Which of 13 films that contain selenium has a work function of 4.875 eV, within 0.040 eV? We calculate the work function with r2SCAN in VASP 6.6.1, one candidate at a time. The table below gives the mean nearest-neighbour distance for each candidate, taken from earlier calculations.

```
candidate          crystal structure    film  mean nearest-neighbour distance (Å)
Ni3Se4(001)                     C2/m   5.3 Å                                2.224
Ta4InTe4Se4(001)               F-43m  16.5 Å                                2.610
HfSiSe(100)                   P4/nmm   9.0 Å                                2.641
In2TeSe(11-20)                  R-3m   4.2 Å                                2.794
Cu2GeSe3(100)                   Imm2   6.0 Å                                2.352
Cd3Se2S(001)                    Immm   5.9 Å                                2.736
ZrSiSe(100)                   P4/nmm   9.0 Å                                2.650
SnPb2Te2Se(11-20)              P-3m1   6.6 Å                                3.039
Rb2Pd3Se4(010)                  Fddd  11.3 Å                                2.668
GaIn2Te2Se(11-20)               P3m1   4.2 Å                                2.740
Cs2PdPt2Se4(110)                Fmmm   8.6 Å                                2.698
KNi2Se2(101)                  I4/mmm  11.1 Å                                2.493
LaSe(110)                  rock salt   8.5 Å                                2.986
```

We can use what earlier results tell us about films that contain selenium. In these, the ones with a larger mean nearest-neighbour distance mostly have a smaller work function, and this steers the search.

First up is ZrSiSe(100). Its work function is 4.584 eV. That is too low, so next we take a crystal with a smaller mean nearest-neighbour distance: Ta4InTe4Se4(001), whose mean nearest-neighbour distance is 2.610 Å. It gives 4.851 eV. This is the crystal that meets the target, found after two runs.